The question is at which biaxial strain in the (111) plane the mean nearest-neighbour distance of Ni (fcc) reaches 2.477 Å, within 0.001 Å. Calculations with CHGNet 0.3.0 in the chgnet package answer it. The set of accessible settings is limited to 0, +0.8, +1.6 and +2.4 %.

At +1.6 %, the first run gives 2.465 Å. The value falls short of the target. One result does not fix the direction. A second run at +0.8 % yields 2.474 Å. Moving on in the same direction, the next run is at 0 %. The result is 2.477 Å. This matches the target of 2.477 Å closely enough. The search ends.